Among 9 crystals of space group P-3m1 that contain oxygen, one with an electronic permittivity within 0.080 of 4.013 is sought. Calculations with PBEsol in the unnamed plane-wave code are run for one candidate at a time. Each candidate's band gap comes from earlier calculations and is shown in the following table.

<table>
<tr><th>candidate</th><th>band gap (eV)</th></tr>
<tr><td>K3NaSe2O8</td><td>3.82</td></tr>
<tr><td>BaSrCa2Nb2O9</td><td>3.14</td></tr>
<tr><td>AlGaAg2O4</td><td>0.87</td></tr>
<tr><td>Ca2CdO3</td><td>2.44</td></tr>
<tr><td>SrCa3Nb2O9</td><td>3.04</td></tr>
<tr><td>Ba3ZrSn2O9</td><td>2.82</td></tr>
<tr><td>ScInW2O8</td><td>3.23</td></tr>
<tr><td>Y2CN2O2</td><td>3.91</td></tr>
<tr><td>K3NaTe2O8</td><td>2.57</td></tr>
</table>

The choice of candidates follows a pattern seen in earlier results for crystals of space group P-3m1 that contain oxygen: a larger band gap mostly comes with a lower electronic permittivity. First in line is Ba3ZrSn2O9, with an electronic permittivity of 4.715. Since the value is above the target, a candidate with a larger band gap is chosen: ScInW2O8, at 3.23 eV. Its result is 3.657. The last two results, joined by a straight line, point to a band gap near 3.09 eV. Next is SrCa3Nb2O9, whose band gap of 3.04 eV is the closest remaining. The result is 4.016. That makes it the crystal sought, and the search stops after three runs.